Which of 11 crystals that contain palladium has an elastic constant C11 of 102.27 GPa, within 4.00 GPa? We calculate the elastic constant C11 candidate by candidate with SevenNet-0 in SevenNet. The following table gives the volume per atom of the candidates, as obtained in earlier calculations.

| candidate | structure | volume per atom (Å³) |
|---|---|---|
| ThPd2Ge2 | I4/mmm | 19.3 |
| PdTe2 | Pa-3 | 25.0 |
| PdTe | NiAs type | 22.2 |
| Co2PdSi6 | I4/mmm | 14.0 |
| CuPd | CsCl type | 13.7 |
| MnFeNiPd | P4mm | 13.0 |
| Fe2CoPd | P-6m2 | 13.3 |
| La2Ti3PdO10 | I-4m2 | 12.6 |
| YbPd5 | P6/mmm | 18.2 |
| NiPdSn2 | P-3m1 | 19.3 |
| In2NiAuPd2 | P3m1 | 16.8 |

Among crystals that contain palladium, a larger volume per atom has mostly gone together with a lower elastic constant C11 in earlier results, and the search makes use of this. We start with PdTe2. The calculation gives 77.91 GPa. The result lies below the target. We move to a smaller volume per atom and choose PdTe (22.2 Å³), which yields 100.36 GPa. The value meets the target of 102.27 GPa within the tolerance, so this crystal is the one we want.